### Finding a crystal with a given minimum direct gap among crystals of space group Pmm2

Which crystal has a minimum direct gap of 0.96 eV, within 0.10 eV? There are 9 crystals of space group Pmm2 to choose from. We calculate the minimum direct gap for one at a time, with LAK in VASP. All structures were first relaxed. This was done with PBEsol.

The table lists the known mean atomic mass of each candidate.

```
candidate  mean atomic mass (u)
LiHf2GaO6                    53
TiSnPb2O6                    68
AlGa5As6                     69
AlGaSbAs                     73
Nb2AgBiO6                    60
LiHf2InO6                    57
Nb2AuBiO6                    69
LiHf2AlO6                    49
RbYTeO                       79
```

Earlier results for crystals of space group Pmm2 show that those with a higher mean atomic mass mostly have a smaller minimum direct gap. We use this to choose the next candidate.

First we calculate Nb2AuBiO6. This gives 1.16 eV. We are too high. A crystal with a higher mean atomic mass should help. AlGaSbAs has 73 u and gives 0.99 eV. So this is the crystal we wanted. The search took two runs.